The aim is to find the share of Te replaced by Se at which GeBiSbTe4 (single layer) has a lattice parameter a of 4.070 Å to within 0.010 Å, using PBEsol in SIESTA. The settings open to us are limited to 0, 25, 50, 75 and 100 %.

We started at 25 %, which gives 4.235 Å. The value is above the target. With only one point the direction is unclear, so a second run at 75 % was made, giving 4.125 Å.

Drawing a straight line through the last two results suggests about 100 %. The nearest setting we can use is 100 %, giving 4.066 Å. This is close enough to 4.070 Å, and the search ends after three runs.